### Searching crystals that contain zirconium for a target formation energy

Looking among 13 crystals that contain zirconium for a formation energy of -3.19 eV/atom within 0.10 eV/atom. Formation energy is calculated for one candidate at a time, with PBE in CP2K 2026.2. The table gives the volume per atom of each candidate, taken from earlier calculations.

| candidate | structure | volume per atom (Å³) |
|---|---|---|
| Zr2WMoSi4Ge4 | Pmm2 | 16.05 |
| SrZrNi4Si4 | P4mm | 15.11 |
| NaLaZrHfO6 | I-4 | 13.56 |
| Zr3C2 | P6_3/mmc | 16.07 |
| MgZrAs2 | R-3m | 21.42 |
| Sr3Zr2HfO9 | P4/mmm | 14.48 |
| ZrTi2 | P6/mmm | 19.51 |
| Zr2HfW3N6 | P3 | 11.68 |
| ZrHfCN | P4/mmm | 12.38 |
| Zr4Al2SbP | Pm | 19.81 |
| ZrTiPd2Sn2 | P-4m2 | 21.22 |
| ZrHfTi2O8 | Pmmm | 11.82 |
| ZrCu | Cmcm | 17.70 |

The choice is guided by earlier results for crystals that contain zirconium: where the volume per atom is larger, the formation energy is mostly higher.

The first candidate, ZrTiPd2Sn2, gives -0.61 eV/atom. To bring the result down, NaLaZrHfO6 was tried, having a smaller volume per atom of 13.56 Å³. It gives -3.23 eV/atom. This is the crystal sought, found after two runs.